My aim was a crystal with a bulk modulus of 238.9 GPa, within 6.0 GPa, chosen from 14 crystals of space group Fm-3m that contain molybdenum. I calculated each candidate's bulk modulus in turn with PET-OMat-S in UPET. Before choosing, it helps to look at the mean nearest-neighbour distance of the candidates, which earlier calculations have already supplied. The table below gathers them.

| candidate | mean nearest-neighbour distance (Å) |
|---|---|
| Zn6Mo | 2.73 |
| NiMoPb2O6 | 2.12 |
| WMoO6 | 1.91 |
| Ba2MnMoO6 | 2.17 |
| Cd6Mo | 3.01 |
| Mo3Te | 2.80 |
| VMo3 | 2.70 |
| Ti3Mo | 2.77 |
| Ga7Mo | 2.85 |
| CrMoS6 | 2.26 |
| Hg6Mo | 3.05 |
| AlMo3 | 2.72 |
| Ba2TiMoO6 | 2.18 |
| Li7Mo | 2.94 |

Among crystals of space group Fm-3m that contain molybdenum, earlier results suggest that a larger mean nearest-neighbour distance mostly goes with a lower bulk modulus. That gave me a way to choose.

The first candidate is AlMo3, and its bulk modulus comes out as 213.4 GPa. Since the value is too low, I chose VMo3, with a mean nearest-neighbour distance of 2.70 Å, which is smaller. The result is 236.7 GPa. This is the crystal I was looking for, and the search ends after two runs.